Candidates: 12 crystals that contain sulfur. Wanted: a formation energy of -0.177 eV/atom, tolerance 0.030 eV/atom. The formation energy is computed candidate by candidate with r2SCAN in GPAW. The table lists the mean atomic mass of all candidates, known beforehand.

| candidate | structure | mean atomic mass (u) |
|---|---|---|
| Sn2SeS | R-3m | 87.1 |
| Zn6Te5S | P-4m2 | 88.5 |
| Sn8Se5S3 | C2/m | 90.0 |
| TaNbS8 | P422 | 53.0 |
| MgZn2CdS4 | Cm | 49.5 |
| Y4P2S3 | P-6m2 | 57.1 |
| Rb2Cu3S4 | Fmmm | 54.4 |
| ZnCdSeS | Pmc2_1 | 72.2 |
| Zn5HgS6 | P3m1 | 60.0 |
| Na2CdSiS4 | I-42m | 39.3 |
| Ga2TeS2 | I4_1md | 66.2 |
| CdAu2GeS4 | Amm2 | 88.4 |

The search relies on earlier results for crystals that contain sulfur. In these, the formation energy is mostly higher where the mean atomic mass is higher.

1. Starting candidate: Ga2TeS2, with -0.717 eV/atom.
2. Too low. So the next pick has a higher mean atomic mass. CdAu2GeS4, with 88.4 u, gives -0.185 eV/atom.

This is the crystal the search was for. The search ends.